The task is to find the strain along [001] under uniaxial stress at which Na2CO3 (C2/m) has a band gap of 4.234 eV, to within 0.007 eV. Calculations with revPBE, performed in GPAW 26.7.0, provide the answer. The calculations use structures that had previously been relaxed with PBEsol. Each run must use one of the following settings: 0, +1, +2 and +3 %.

We begin at 0 % and obtain 4.368 eV. An initial value above the target, obtained at the limit of the range, left settings on only one side to try. Next was +1 %: 4.324 eV. From the last two runs, a linear estimate gives about +3.0 %. The next run is made at +3 %, the setting closest to it, with the result 4.235 eV. Since this is within the tolerance, the search is complete.

All of the runs discussed so far are collected in the following table, in the order of execution.

```
strain (%)  band gap (eV)
0                   4.368
1                   4.324
3                   4.235
```